Using HISS in the unnamed code, we determined the share of Pt replaced by Pd required for the lattice parameter a of PtSi2 (Pnnm) to equal 5.6005 Å within 0.0070 Å. Runs are available at 0, 25, 50, 75 and 100 % and at no other settings.

The first run was performed at 100 % and gave 5.7523 Å.

An extreme setting was used for the first run, and its value exceeded the target. The remaining candidates therefore all lay to one side of it. Moving to 75 % gave 5.7008 Å.

From a linear estimate through the last two runs, the target should be reached at roughly 26 %. At 25 %, the closest accessible setting, the value was 5.6338 Å.

A straight line through the last two points reaches the target at about 0 %. The nearest available setting is 0 %, which gave 5.6044 Å.

With this value inside the tolerance, the search was concluded.